The question is simple: for which biaxial strain in the (001) plane does the minimum optical phonon frequency of SiSe2 (Ibam) come to 48.8 cm⁻¹, within a margin of 0.6 cm⁻¹? Calculations with r2SCAN+D3(BJ) in VASP 6.6.1 supply the answer. The calculations can only be run at a fixed set of settings, however: -1.5, -0.75, 0, +0.75 and +1.5 %.

We begin at 0 %, which yields 51.7 cm⁻¹. That is too high, and a single run does not show which way to go, so a second is made at -0.75 %. It gives 54.7 cm⁻¹. On a straight line through the last two points, the target falls at about +0.73 %. The closest setting we can use is +0.75 %, and it yields 49.1 cm⁻¹. The result is within the tolerance, so the search finishes after three runs.

The full sequence of calculations, as described above, is set out in the table below.

```
strain (%)  min. optical phonon at Γ (cm⁻¹)
0                                      51.7
-0.75                                  54.7
0.75                                   49.1
```